**Selecting among crystals of four elements a crystal with a chosen maximum zone-centre phonon frequency without LO shift**

Our question is which of 12 crystals of four elements has a maximum zone-centre phonon frequency without LO shift equal to 650.49 cm⁻¹, within a tolerance of 20.00 cm⁻¹. We answer it by calculating one candidate at a time, with MACE-MPA-0 in MACE.

Before we begin, it is helpful to see the volume per atom of each candidate. The values in the table come from earlier calculations.

```
candidate            volume per atom (Å³)
La4CoPdO8 (C2/m)                     15.3
TaNbH2O6 (R-3)                        9.3
Al2Co3Ni2Cu3 (Pm)                    11.9
Mg2AlAgS4 (I-42m)                    22.4
SrCaHf2O6 (P4/mmm)                   14.0
Sr3Hf2NbO9 (P4/mmm)                  14.0
Pt5RuSiGe2 (Pm)                      15.2
Ca2TiRuO6 (I4/m)                     11.7
Sr4ScNbS8 (C2/m)                     25.8
InCu2AgAu2 (I4mm)                    18.0
BaEuTi2O6 (P4/mmm)                   12.7
ZrSi2GeO8 (I-42m)                    10.3
```

To choose among the candidates, we can draw on earlier results for crystals of four elements. In these, crystals with a larger volume per atom mostly have a lower maximum zone-centre phonon frequency without LO shift.

A first calculation is made for Pt5RuSiGe2. The result is 352.89 cm⁻¹. This is too low, so we next choose a crystal with a smaller volume per atom: TaNbH2O6, whose volume per atom is 9.3 Å³. It gives 1250.47 cm⁻¹. The last two results define a straight line, which reaches the target at a volume per atom of approximately 13.2 Å³. The remaining candidate nearest to this is BaEuTi2O6, with 12.7 Å³, and it gives 639.09 cm⁻¹. Its value matches the target of 650.49 cm⁻¹ within the tolerance, so this crystal is the one we sought.